**Search among bismuth-doped crystals for a given change in volume per atom**

Goal: which of 14 bismuth-doped crystals has a change in volume per atom of 1.955 %, within 0.100 %? Change in volume per atom calculated one candidate at a time, with PBEsol in GPAW. Known from earlier runs: the distance to the site's neighbours of each candidate. See the table.

| candidate | crystal structure | defect | mean distance to neighbours (Å) |
|---|---|---|---|
| Si2Ge3Sn | I-4m2 | Bi-doped, cell of 30 atoms | 2.711 |
| CsGeBr3 | R3m | Bi-doped, cell of 35 atoms | 2.852 |
| Si2GeSn | P-4m2 | Bi-doped, +2% biaxial strain in the (001) plane, cell of 32 atoms | 2.687 |
| Si4SnC5 | P3m1 | Bi-doped, cell of 40 atoms | 2.209 |
| GeSnO4 | Cmmm | Bi-doped, cell of 24 atoms | 2.164 |
| YZrHCl | R3m | Bi-doped, cell of 28 atoms | 3.014 |
| Si5Sn | I-4m2 | Bi-doped, cell of 30 atoms | 2.653 |
| Si2Ge3C | P3m1 | Bi-doped, cell of 24 atoms | 2.621 |
| GePb | P3m1 | Bi-doped, cell of 24 atoms | 3.557 |
| FeCu2SnS4 | Fmm2 | Bi-doped, cell of 32 atoms | 2.653 |
| Si9Ge | I-4 | Bi-doped, cell of 40 atoms | 2.652 |
| SiGe3 | P-4m2 | Bi-doped, cell of 32 atoms | 2.716 |
| Si3Ge4Sn | Cm | Bi-doped, cell of 32 atoms | 2.705 |
| SrHfO3 | cubic perovskite | Bi-doped, cell of 40 atoms | 2.134 |

Among bismuth-doped crystals, earlier results link a larger distance to the site's neighbours to a smaller change in volume per atom in most cases. The choice follows this.

Bi-doped Si5Sn first. Result: 0.399 %.

Under target, so smaller distance to the site's neighbours next. Candidate Bi-doped Si4SnC5, distance to the site's neighbours 2.209 Å. Result: 1.063 %.

This is below the target, so a crystal with a smaller distance to the site's neighbours is next: Bi-doped SrHfO3, with 2.134 Å. It gives 1.887 %.

This is the one. We stop here.